Which of the films with (111) faces has the ionisation energy we need

The question was which of these 9 films with (111) faces reaches an ionisation energy of 6.1 eV, give or take 0.2 eV. I worked through them one by one with HSE06@PBE in GPAW. Before these calculations I had relaxed the crystal structures with PBEsol.

For each candidate, the band gap is known from calculations done before:

```
candidate      crystal structure                               film  band gap (eV)
CaCl2(111)                     –             8 Å, Cl at the surface           6.57
SrF2(111)               fluorite                             16.6 Å           8.50
Mg2Si(111)          antifluorite                             14.6 Å           0.89
Li2S(111)           antifluorite                              6.6 Å           4.35
Si(111)                  diamond                   12.5 Å, H-capped           1.60
Li2Te(111)          antifluorite                              7.4 Å           3.73
Cs2SnBr6(111)              Fm-3m                             18.7 Å           2.53
Si4Br(111)                     –  13 Å, H-capped, Br at the surface           1.47
KNa3O2(111)                    –             13 Å, K at the surface           1.81
```

Among films with (111) faces, a larger band gap has mostly gone with a higher ionisation energy in earlier results. I let that steer which candidate to try. First up was Mg2Si(111), at 3.5 eV. As the last result was too low, the search moved to a larger band gap and took Li2S(111) (4.35 eV), giving 5.4 eV. Too low. Next I took CaCl2(111), whose band gap is larger (6.57 eV), and got 8.3 eV. In short, the search is over and nothing matched. The rule behind the search, together with what I have seen so far, puts the wanted band gap between 4.35 eV and 6.57 eV. Not one of the candidates left to try lies between those values. Across three runs, the closest I came was Li2S(111), at 5.4 eV.